# ScN (rock salt): share of Sc replaced by In required for a target mean nearest-neighbour distance

Runs with PBEsol in VASP 6.6.1 are used to locate the share of Sc replaced by In at which the mean nearest-neighbour distance of ScN (rock salt) equals 2.3061 Å, within 0.0040 Å. Only the following settings are open for runs: 0, 25, 50, 75 and 100 %.

At 0 % the first run gives 2.2362 Å.

The starting setting was the end of the available range, and its value was too low. The search can move in one direction only. Next: 25 %, giving 2.2620 Å.

A straight line through the last two runs reaches the target at about 68 %. Nearest available setting 75 %: 2.3068 Å.

That meets the target 2.3061 Å within tolerance. Search stopped after three runs.